## Finding the share of S replaced by Se that gives WS2 (R3m) a target lattice parameter c

We ask at which share of S replaced by Se the lattice parameter c of WS2 (R3m) reaches 19.27 Å, within 0.04 Å. We answer this with PET-OMat-S+D3(BJ) calculations in UPET. Calculations are available only at 0, 25, 50, 75 and 100 %.

At 25 %, the first calculation yields 18.68 Å.

The first value is too low. To learn which way to move, we run at 75 %. This gives 19.13 Å.

A straight line through the last two runs reaches the target near 91 %. The nearest available setting is 100 %. It gives 19.30 Å.

This agrees with the target within the tolerance, and the search ends.